# Strain along [010] under uniaxial stress as a means of setting the uniaxial stress of In4As2PN (Pm)

Using UPET at the PET-OMAD-S level, we search for the strain along [010] under uniaxial stress at which the uniaxial stress of In4As2PN (Pm) equals 1.05 GPa within 0.20 GPa. The available runs are restricted to settings of -2.4, -1.2, +1.2 and +2.4 %.

An initial calculation at -1.2 % yields -1.04 GPa.

The current value is too low. As more stretching needs more tensile stress, the appropriate next setting is +2.4 %, for which the calculation returned 1.87 GPa.

A linear estimate based on the last two runs places the target near +1.4 %. The closest available setting is +1.2 %, which yields 0.99 GPa.

This value lies within the tolerance, and the search therefore ends after three runs.